## Screening bismuth-doped crystals for a chosen maximum gap near the Fermi level

Among 13 bismuth-doped crystals, I looked for one with a maximum gap near the Fermi level of 2.569 eV (within 0.100 eV), calculating the candidates one after another with r2SCAN in the unnamed plane-wave code. Earlier calculations already give the distance to the site's neighbours for every candidate, as listed here:

\begin{tabular}{lrrr}
\hline
candidate & crystal structure & defect & mean distance to neighbours (Å) \\
\hline
MnCd3Te4 & Pmm2 & Bi-doped, cell of 32 atoms & 2.8434 \\
HfO2 & P4\_2/nmc & Bi-doped, cell of 48 atoms & 2.1749 \\
Mg3ZnO4 & Cmmm & Bi-doped, cell of 48 atoms & 2.3243 \\
CaAl2O4 & P2\_1/m & Bi-doped, cell of 28 atoms & 2.6005 \\
Si3Ge5Sn2 & Imm2 & Bi-doped, cell of 30 atoms & 2.7411 \\
SrSiO3 & cubic perovskite & Bi-doped, cell of 40 atoms & 2.3260 \\
ZrTiP2Cl2 & – & Bi-doped, sheet, cell of 36 atoms & 2.9458 \\
Mg2Cd3Se5 & I-4m2 & Bi-doped, cell of 50 atoms & 2.8427 \\
CdGeAs2 & I-42d & Bi-doped, cell of 40 atoms & 2.7625 \\
MnS & I-4m2 & Bi-doped, cell of 32 atoms & 2.7487 \\
Ag2SO3 & P2\_1/c & Bi-doped, cell of 48 atoms & 2.0637 \\
Cu2SiS3 & Cc & Bi-doped, cell of 36 atoms & 2.6438 \\
SiN2 & Pa-3 & Bi-doped, cell of 48 atoms & 2.1891 \\
\hline
\end{tabular}

For bismuth-doped crystals, earlier results show that the maximum gap near the Fermi level is mostly smaller where the distance to the site's neighbours is larger, so the search follows that trend.

The search begins with Bi-doped HfO2, for which the maximum gap near the Fermi level is 3.609 eV.

As the result lies above the target, the search continues with Bi-doped SrSiO3, where the distance to the site's neighbours is larger at 2.3260 Å, and obtains 3.497 eV.

That is too high, so the next candidate should have a distance to the site's neighbours that is larger: Bi-doped CaAl2O4, with 2.6005 Å. It gives 2.501 eV.

Since this meets the target value 2.569 eV, the search is finished.